Among 13 crystals of space group Pm that contain phosphorus, the workflow seeks one with a bulk modulus within 0.80 GPa of 121.20 GPa, calculating the bulk modulus with PET-MAD-S 1.6 in UPET 0.3.1 for one candidate at a time.

The following formation energies come from earlier calculations on the candidates.

| candidate | formation energy (eV/atom) |
|---|---|
| Al2In2Sb2AsP | −0.31 |
| AlGa5As3P3 | −0.50 |
| Al4In2As5P | −0.53 |
| Ga2In2SbAs2P | −0.33 |
| Al2Ga2SbAsP2 | −0.44 |
| Cu4BiAsP2S4 | −0.24 |
| Zr4GeP7 | −1.03 |
| Ag6AsPSe8 | −0.14 |
| AlGa7Sb2As5P | −0.39 |
| Ga10SbAs2P7 | −0.45 |
| Al6As5P | −0.63 |
| Al2GaInSbAsP2 | −0.40 |
| GaIn5Sb3As2P | −0.27 |

Earlier results for crystals of space group Pm that contain phosphorus indicate that those with a higher formation energy mostly have a lower bulk modulus, and the search uses this. First, Ag6AsPSe8 is calculated. Its bulk modulus is 39.58 GPa. Too low. A candidate with a lower formation energy is next, Zr4GeP7 (−1.03 eV/atom), which gives 121.62 GPa. The crystal therefore meets the target 121.20 GPa, which completes the search.